We looked among 9 crystals that contain sodium for one whose bulk modulus came to 23 GPa, within 2 GPa, calculating one candidate after another with AM05 in VASP 6.6.1.

Earlier calculations had already given the mean nearest-neighbour distance of each candidate, as listed below.

```
candidate      structure  mean nearest-neighbour distance (Å)
NaBr           rock salt                                3.000
NaBr            P6_3/mmc                                2.916
NaPt2        cubic Laves                                2.794
NaLi2AgSe2         P-4m2                                2.717
NaCu2        cubic Laves                                2.670
Na5Li3             Im-3m                                3.411
NaBr           NiAs type                                3.033
NaLi7              Im-3m                                3.092
NaLiSe      half-Heusler                                2.800
```

Earlier results for crystals that contain sodium showed that those with a larger mean nearest-neighbour distance mostly had a lower bulk modulus, and this guided the choice.

The calculation for NaLi7, the first candidate, gave 12 GPa. The result fell short, so a crystal with a smaller mean nearest-neighbour distance came next. NaBr (P6_3/mmc), at 2.916 Å, gave 15 GPa. A straight line through the last two results put the target at a mean nearest-neighbour distance of about 2.447 Å. Of the remaining candidates, NaCu2 came nearest, with 2.670 Å, and it gave 67 GPa. According to a linear estimate, the target corresponded to a mean nearest-neighbour distance of about 2.878 Å. The best match left was NaLiSe, at 2.800 Å, giving 28 GPa. The search ended without a match. Judging by the results so far and the rule that had guided the search, the crystal we wanted should have had a mean nearest-neighbour distance between 2.800 Å and 2.916 Å, yet none of the untried candidates fell in that range. The closest result, after four runs, was that of NaLiSe, at 28 GPa.